At which biaxial strain in the (0001) plane does MnTe (NiAs type) reach a band gap of 0.43 eV, within 0.02 eV? We answer this with r2SCAN calculations in VASP 6.6.1. Prior to these calculations, each structure was relaxed using PBEsol. The available settings are -2, 0, +1 and +2 %, and runs are limited to these.

Starting at 0 %, the calculation yields 0.24 eV. Since the result falls short and a single run cannot show the direction, we probe −2 %. The result is 0.00 eV. The linear estimate from the last two runs is about +1.6 %. At +2 %, the nearest setting available, the result is 0.43 eV. The target of 0.43 eV is thus met within the tolerance after three runs.